# Biaxial strain in the (001) plane required for a target strain normal to the plane in CsCl (rock salt)

This search finds the biaxial strain in the (001) plane for which CsCl (rock salt) reaches a strain normal to the plane of -0.62 %, with a tolerance of 0.06 %. Runs use PBEsol+SOC in Quantum ESPRESSO 7.5. Calculations can be set up at -2, -1, +1 and +2 % and at no other settings.

The first run, at +1 %, gives -0.30 %. The value is too high. Since a crystal that is stretched in a plane usually gets thinner across it, the next run uses +2 %, which gives -0.58 %. The target is met within the tolerance, which ends the search.